The question addressed is which pressure brings the entropy at 298 K of Ir (fcc) to 33.2 J/(K·mol of atoms), within 0.1 J/(K·mol of atoms). Answers are obtained from PET-OMAD-S calculations carried out in UPET 0.3.1. Within this study, a crystal can be evaluated at 0, 4, 8 and 12 GPa only.

The first run, at 0 GPa, gives 34.3 J/(K·mol of atoms).
The initial calculation was made at an extreme setting and produced a value above the target. This leaves only settings on one side, and the search proceeds to 8 GPa, for which the result is 33.1 J/(K·mol of atoms).
The result lies within the tolerance, so the search is concluded.